This section describes a search among 11 crystals that contain magnesium for a Debye temperature of 136 K, within a tolerance of 10 K. Each candidate was calculated in turn with PET-OMat-S as implemented in UPET. The table below lists the mean atomic mass of each candidate, which is already known.

<table>
<tr><th>candidate</th><th>structure</th><th>mean atomic mass (u)</th></tr>
<tr><td>MgZnMo2O8</td><td>P2</td><td>34</td></tr>
<tr><td>MgMnZnN3</td><td>Cc</td><td>31</td></tr>
<tr><td>Ba2Mg3Zr2Co2</td><td>P2/m</td><td>72</td></tr>
<tr><td>Mg3ZnSe4</td><td>R-3m</td><td>57</td></tr>
<tr><td>Mg3Ag2Te4</td><td>P-43m</td><td>89</td></tr>
<tr><td>Cs2MgTiBr6</td><td>P-3m1</td><td>82</td></tr>
<tr><td>MgZnCd2S4</td><td>Pm</td><td>55</td></tr>
<tr><td>Mg5Cd2Se7</td><td>Immm</td><td>64</td></tr>
<tr><td>MgMnW2O8</td><td>P2</td><td>48</td></tr>
<tr><td>MgHfSe3</td><td>R-3</td><td>88</td></tr>
<tr><td>Mg2Pb</td><td>antifluorite</td><td>85</td></tr>
</table>

In earlier results for crystals that contain magnesium, the mean atomic mass and the Debye temperature mostly move in opposite directions, so that a higher mean atomic mass goes with a lower Debye temperature. We use this to pick candidates.

For the first candidate, Mg5Cd2Se7, the calculation yields a Debye temperature of 324 K. Since the result is too high, we moved to a higher mean atomic mass and calculated Mg3Ag2Te4 (89 u), obtaining 134 K. The search is complete: this is the crystal being looked for.